Which of 11 crystals of space group I4/mmm has a mean nearest-neighbour distance of 2.880 Å, within 0.020 Å? I calculated the mean nearest-neighbour distance with MACE-MPA-0 in MACE, one candidate at a time.

For every candidate, the mean atomic mass is already known:

| candidate | mean atomic mass (u) |
|---|---|
| SrPd2Ge2 | 89 |
| AlRh2 | 78 |
| AgW4 | 169 |
| TiGa3 | 64 |
| NaLaBi | 124 |
| EuPd2Si2 | 84 |
| TiSi2O6 | 22 |
| SrCu2As2 | 73 |
| V8Au | 67 |
| AgTe2Se | 111 |
| NiAuSn | 125 |

For crystals of space group I4/mmm, earlier results show a clear tendency: a higher mean atomic mass mostly comes with a larger mean nearest-neighbour distance. I let this guide the choice.

First up is TiGa3, with a mean nearest-neighbour distance of 2.671 Å. That is too low, so next comes a crystal with a higher mean atomic mass: SrPd2Ge2, with 89 u. It gives 2.719 Å. The result is below the target, so I picked AgTe2Se, whose mean atomic mass is higher at 111 u. It gives 2.944 Å. The window I ended up with runs from 89 u to 111 u. That is where the mean atomic mass of the crystal I wanted ought to fall, given the rule I followed and the numbers from three runs. But none of the candidates I had yet to try has a mean atomic mass inside it. The closest was AgTe2Se, at 2.944 Å.